Finding the strain along [001] under uniaxial stress at which Ag12Sn3Sb (Pmm2) has the desired volume per atom

At what strain along [001] under uniaxial stress does the volume per atom of Ag12Sn3Sb (Pmm2) reach 19.526 Å³, within 0.005 Å³? This is determined by calculations with PET-OMat-S in UPET 0.3.1. The runs are restricted to the settings -0.8, 0, +0.8 and +1.6 %. Intermediate values cannot be computed.

A first run is made at 0 %. It gives 19.552 Å³.

It is known that stretching a crystal usually gives it more volume. With the current value too high, this points to -0.8 % as the next setting, which gives 19.526 Å³.

The target is 19.526 Å³, and this result falls within the tolerance. The search ends after two runs.